# A target density among crystals of three elements

Which of 11 crystals of three elements has a density of 12.32 g/cm³, within 0.40 g/cm³? We calculate density for one candidate at a time, at the LDA level with Quantum ESPRESSO 7.5. The mean atomic mass of each candidate is already known and listed below.

```
candidate                  mean atomic mass (u)
PdPtSi (half-Heusler)                    109.86
ZnCd3O4 (Pm-3m)                           58.33
ScInN2 (P-4m2)                            46.95
CaMgCl4 (P4/mmm)                          34.36
CsNbO3 (cubic perovskite)                 54.76
K5SeCl3 (P-62m)                           42.31
HfTa2N3 (P-6)                             97.07
NbSi2C3 (P3m1)                            30.85
Al2GaAs3 (P3m1)                           58.08
CoHO2 (Cmcm)                              22.98
Sc2AlN3 (I4/mmm)                          26.49
```

Among crystals of three elements, a higher mean atomic mass has mostly gone with a higher density in earlier results. The choice of candidates follows this trend. For ScInN2, the first candidate, the calculated density is 5.43 g/cm³. Since the value is too low, PdPtSi is tried next, having a higher mean atomic mass of 109.86 u. It yields 12.30 g/cm³. With this, the crystal sought is found after two runs.